The lattice thermal conductivity at 300 K of NaNbS2 (P6_3/mmc) as a function of strain along [0001] under uniaxial stress

The question addressed is which strain along [0001] under uniaxial stress brings the lattice thermal conductivity at 300 K of NaNbS2 (P6_3/mmc) to 14.44 W/(m K), within 0.04 W/(m K). Answers are obtained from PBEsol calculations carried out in Quantum ESPRESSO. Within this study, a crystal can be evaluated at -1.5, -1, -0.5 and 0 % only.

At 0 %, the initial calculation yields 13.87 W/(m K). The initial calculation was made at an extreme setting and produced a value below the target. This leaves only settings on one side, and the search proceeds to -1 %, for which the result is 14.45 W/(m K). This value satisfies the tolerance, and the search therefore ends.